We calculate the maximum atomic spin moment of 11 crystals of space group P6_3/mmc one after the other with PBE+U in VASP, until a value lies within 0.20 μB of 7.06 μB.

Earlier calculations give the volume per atom of each candidate, listed below.

```
candidate    volume per atom (Å³)
Zn2CrGaO5                   11.41
Ba3Fe2MoO9                  13.78
K3Mn2NiF9                   15.20
Ba3Ti2MnO9                  13.23
MnTlBO3                     12.88
Ba3VIr2O9                   13.59
Rb3MgMn2F9                  15.84
Mn2AlGaO5                   11.75
Gd3Y2Zn2                    27.81
Cs3Zn2CoF9                  16.48
Gd3GaNi2Pd6                 17.87
```

Earlier results for crystals of space group P6_3/mmc show that those with a larger volume per atom mostly have a larger maximum atomic spin moment. This guides the choice of candidates. Candidate 1, K3Mn2NiF9, yields 4.65 μB. Since the value is below the target, the next candidate has a larger volume per atom: Gd3GaNi2Pd6 at 17.87 Å³, giving 6.95 μB. This is the crystal the search was looking for.